To find the pressure that brings the lattice parameter c of GaInS2 (P-6m2) to 15.71 Å (tolerance 0.02 Å), we ran a series of PBE+D3(BJ) calculations in the unnamed plane-wave code. Only the settings 0, 0.5, 1, 1.5 and 2 GPa are accessible in the present set of runs.

Starting from 1 GPa, we obtain 15.58 Å. At this stage the result was too low. It is known that pressure usually shortens the lattice parameters, so 0 GPa was chosen next, giving 15.86 Å. Linear estimation from the last two results places the target near 0.54 GPa, so we ran 0.5 GPa, which yields 15.71 Å. The result agrees with the target of 15.71 Å within the tolerance, so the search stopped here.